This memo describes a search among 11 crystals of three elements for a crystal whose volume per atom is 20.460 Å³, within 0.700 Å³. Each candidate is calculated in turn with PET-MAD-S 1.6 in UPET.

The following table gives the mean atomic mass of every candidate. These values are known beforehand.

| candidate | structure | mean atomic mass (u) |
|---|---|---|
| MgZnCl4 | I4_1/amd | 39 |
| Al4P3N | P-43m | 27 |
| La2Hf2O7 | Fd-3m | 68 |
| AlAuS3 | Cc | 64 |
| Ca2Si3B | R32 | 29 |
| Li2AuCl3 | P-3m1 | 53 |
| Li2AlRh | F-43m | 36 |
| Cd4Te3S | P-4m2 | 108 |
| NaLi2Si | I4/mmm | 16 |
| MgCdTe2 | R3m | 98 |
| GaPd3Pb2 | R-3m | 134 |

Earlier results for crystals of three elements show that those with a higher mean atomic mass mostly have a larger volume per atom. This guides the choice of candidates. The search begins with NaLi2Si. Its volume per atom is 17.110 Å³. The result is below the target. We therefore move to a crystal with a higher mean atomic mass, namely MgZnCl4 (39 u), which gives 20.558 Å³. This crystal meets the requirement, and the search ends here.